This record addresses the following question: at which pressure does the minimum direct gap of SrZrAl2O6 (R32) reach 4.20 eV, within 0.01 eV? The answer is determined by calculations with LAK in VASP. Prior to these calculations, all structures had been relaxed using PBEsol. Results exist for the settings 0, 4, 8, 12 and 16 GPa only. Intermediate settings were not computed.

The search begins at 0 GPa, where the result is 4.12 eV.
A value that is too low at the outermost setting leaves only one direction open. This was the outcome of the first run, and the search continued with 8 GPa, which gave 4.19 eV.
This value lies within the tolerance of the target, and the search stops after two runs.